We look among 11 crystals of three elements for one whose maximum zone-centre phonon frequency without LO shift is 297.32 cm⁻¹, to within 20.00 cm⁻¹. Each candidate is calculated separately with PBE+D3(BJ) in CP2K 2026.2. Known volumes per atom of the candidates, from earlier calculations:

| candidate | structure | volume per atom (Å³) |
|---|---|---|
| Al4AsP3 | P-43m | 20.89 |
| CdHgS2 | P3m1 | 25.91 |
| SiGeO4 | Cmmm | 8.77 |
| ZnCd2Se3 | I-4m2 | 26.83 |
| GeSnO4 | I-4m2 | 12.63 |
| Hg3SeS2 | I-4m2 | 27.34 |
| In2TlP3 | P3m1 | 26.47 |
| LiInO2 | R-3m | 11.10 |
| CuBiO3 | R-3c | 13.55 |
| In4SeS3 | Pm | 24.10 |
| Al2AsP | P3m1 | 21.52 |

Earlier results for crystals of three elements show that those with a larger volume per atom mostly have a lower maximum zone-centre phonon frequency without LO shift. That guides the choice here.

First candidate: LiInO2. Its maximum zone-centre phonon frequency without LO shift comes out at 478.16 cm⁻¹. Above target. Next is Al4AsP3, with a larger volume per atom of 20.89 Å³. Result: 433.37 cm⁻¹. Too high, so we go to a larger volume per atom: CdHgS2 (25.91 Å³), which gives 286.49 cm⁻¹. That fits, so the search stops with this crystal after three runs.